### Screening crystals of space group Cm that contain sulfur by mean nearest-neighbour distance

Search across 13 crystals of space group Cm that contain sulfur. Target mean nearest-neighbour distance: 2.56 Å ± 0.01 Å. Each candidate is run with r2SCAN+rVV10 in the unnamed plane-wave code. The table lists the known mean atomic mass of each candidate.

| candidate | mean atomic mass (u) |
|---|---|
| W4Te3S5 | 106.5 |
| W4Te5S3 | 122.5 |
| In2SeS | 85.2 |
| Pd2SiGeS6 | 50.6 |
| NbMoS4 | 52.8 |
| TaSn2SeS5 | 73.1 |
| Mo4TeS7 | 61.3 |
| Nb4Te5S3 | 92.2 |
| TaWMoS6 | 72.6 |
| MoSeS | 69.0 |
| In6Se5S | 93.0 |
| In6TeSe3S2 | 93.1 |
| ZnBe3TeSe2S | 51.3 |

For crystals of space group Cm that contain sulfur, a higher mean atomic mass has mostly gone with a larger mean nearest-neighbour distance in earlier results. That trend steers the selection. TaSn2SeS5 is run first and gives 2.49 Å. This lies below the target. A crystal with a higher mean atomic mass is tried next: In2SeS, at 85.2 u. The result is 2.55 Å. This crystal meets the target within tolerance. The search stops here.